This section asks which share of Ni replaced by Pt gives ScNi (CsCl type) a mean nearest-neighbour distance of 2.7087 Å, within 0.0040 Å. Each run is a PET-OMAD-S calculation in UPET. The choice is restricted to the settings 0, 33.3, 66.7 and 100 %, since runs are possible at these values only.

A first calculation at 100 % yields 2.8219 Å.

With the first run already at an end of the range and its value too high, there was just one direction left to go. Moving that way to 33.3 % gave 2.7115 Å.

That is within the tolerance, so the search stops here.